# Ionisation energy of PbIF (single layer) as a function of biaxial strain in its plane

We look for the biaxial strain in its plane that gives PbIF (single layer) an ionisation energy of 7.17 eV, to within 0.01 eV. Each run is an HSE06 calculation in VASP. The geometry was not relaxed here. That step used PBE beforehand. Only a limited set of settings is available. It consists of -1.5, -0.75, 0, +0.75 and +1.5 %.

The first run, at 0 %, gives 7.21 eV.
The result is too high. One run says nothing about direction. So -1.5 % is tried. The result is 7.13 eV.
By a straight line through the last two points, the target lies at about -0.75 %. The run at -0.75 %, the nearest setting, gives 7.17 eV.
It meets the tolerance. In total the search took three runs.

All runs so far appear in the next table. They are given in the order in which they were made.

```json
[
  {"strain (%)": 0, "ionisation energy (eV)": 7.21},
  {"strain (%)": -1.5, "ionisation energy (eV)": 7.13},
  {"strain (%)": -0.75, "ionisation energy (eV)": 7.17}
]
```